This search asks which biaxial strain in the (001) plane gives CdAg (CsCl type) a Fermi velocity of 15.418 ×10⁵ m/s, to within 0.005 ×10⁵ m/s. Each step is a PBEsol calculation in CP2K 2026.2. Each candidate setting must come from this list: 0, +0.75, +1.5 and +2.25 %.

At +1.5 %, the calculation returns 15.483 ×10⁵ m/s.

Too high. To find the direction, we add a run at +2.25 % and obtain 15.517 ×10⁵ m/s.

Drawing a straight line through the two latest points puts the target near +0.07 %. At 0 %, the nearest setting we can use, the value is 15.417 ×10⁵ m/s.

This one is within the tolerance, and the search finishes.